The question here concerns Co7Cu3 (Amm2): for what strain along [010] under uniaxial stress is its transverse strain equal to -0.6 %, within 0.1 %? I address it with PBEsol, as implemented in the unnamed code. Calculations are available only at the following settings: -2, -1, +1 and +2 %.

The first run, at +1 %, gives -0.3 %.

The value so far is too high. Since a crystal that is stretched in one direction usually shrinks across it, I move to +2 %, which gives -0.6 %. At +2 % the result, -0.6 %, meets the target. The search is therefore complete after two runs.